For 11 crystals of four elements, the formation energy is computed one by one with PBE using VASP 6.6.1, until a value of -3.039 eV/atom within 0.100 eV/atom is found.

The candidates are listed below together with their known mean atomic mass.

```
candidate     structure  mean atomic mass (u)
ScAgPBr             R3m                    66
Sr2ZrHfO6           R3m                    54
SnPbTeSe             P1                   133
TaCo3Rh3W         P-4m2                   106
Sr3ZrNb2O9        P-3m1                    46
YSc2AlN4             P2                    33
La2Al4Ag3Au3       Amm2                   108
NiRu3Si2Ge         Pnma                    70
Ca4Al6SO12        I-43m                    24
HfWH2O6             R-3                    46
YAlIn2N4             Pm                    50
```

Among crystals of four elements, those with a higher mean atomic mass have mostly been found to have a higher formation energy as well. The choice is guided accordingly. The first candidate is TaCo3Rh3W, and its formation energy comes out as -0.277 eV/atom. Too high a value calls for a lower mean atomic mass, and Ca4Al6SO12, with 24 u, is calculated next, yielding -3.006 eV/atom. The crystal looked for is thus identified, its result matching the target of -3.039 eV/atom.